We sought the biaxial strain in the (100) plane at which the minimum direct gap of Ba2TaAlO6 (P4/mmm) reaches 1.24 eV, within 0.01 eV, using PBEsol calculations in Quantum ESPRESSO. Runs can be carried out only at -2, -1, 0, +1 and +2 %, with no intermediate settings.

At 0 %, the initial run returns 1.32 eV. The result lies above the target. Because the direction of change is not yet known, a second run at -1 % was performed, which gives 1.25 eV. This agrees with the target of 1.24 eV within the tolerance, and the search therefore ends here.